The pressure at which SiGe2 (C2/m) reaches a given density

To find the pressure at which SiGe2 (C2/m) has a density of 4.36 g/cm³ (within 0.02 g/cm³), calculations were run with PBE using GPAW. Calculations exist at 0, 2, 4 and 8 GPa. Settings in between were not run.

The first setting tried is 8 GPa, and the result is 4.64 g/cm³. We know that pressure raises the density. With the value so far too high, the next run is placed at 2 GPa. It gives 4.35 g/cm³. This meets the target of 4.36 g/cm³ within the tolerance. The search took two runs in total.